## Adjusting the share of Te replaced by Se to set the volume per atom of BeTe (zinc blende)

For BeTe (zinc blende), we searched for the share of Te replaced by Se yielding a volume per atom of 21.937 Å³ within 0.300 Å³, with each run calculated at the PBEsol level in Quantum ESPRESSO 7.5. Runs can be carried out only at 0, 25, 50, 75 and 100 %, with no intermediate settings.

The first run, at 25 %, gives 20.699 Å³. Being too low, this value called for a second run to establish the direction, and at 50 % we find 19.397 Å³.

According to a linear estimate from the last two runs, the target is reached at about 1 %. At 0 %, the closest available setting, we find 22.035 Å³. The value is within the tolerance, which ends the search.